**The thickness of a film with (11-20) faces at which FeNi (WC type) reaches a target surface energy**

The aim is to find the thickness of a film with (11-20) faces at which the surface energy of FeNi (WC type) reaches 2.562 J/m², to within 0.002 J/m². This is determined from calculations with MACE-MPA-0 in MACE. Calculations are available only at 5, 6.3, 7.5 and 8.8 Å.

The initial calculation, at 6.3 Å, returns 2.527 J/m². As the result is too low and the direction is not yet known, a further run is made at 8.8 Å. This gives 2.563 J/m². This meets the target within the tolerance, so the search is complete after two runs.